Finding the share of Ca replaced by Mg that gives CaNiH3 (cubic perovskite) a chosen mean nearest-neighbour distance

The mean nearest-neighbour distance of CaNiH3 (cubic perovskite) depends on the share of Ca replaced by Mg. We look for the share of Ca replaced by Mg that gives 1.92 Å, within 0.01 Å. For this we run MACE-MPA-0 calculations in MACE. Settings in between cannot be run. The allowed settings are 0, 33.3, 66.7 and 100 %.

We start at 100 %. The result is 1.81 Å. The first run was made at an extreme setting. Its result was too low. That leaves only the settings on one side. The next choice is 33.3 %, which gives 1.87 Å.

The last change helped, but not enough. We go on to 0 %, which gives 1.92 Å. The search ends here. At 0 % the value is 1.92 Å, which meets the target of 1.92 Å. It took three runs.

The table below lists all runs described above, in the order in which they were made.

| share replaced (%) | mean nearest-neighbour distance (Å) |
|---|---|
| 100 | 1.81 |
| 33.3 | 1.87 |
| 0 | 1.92 |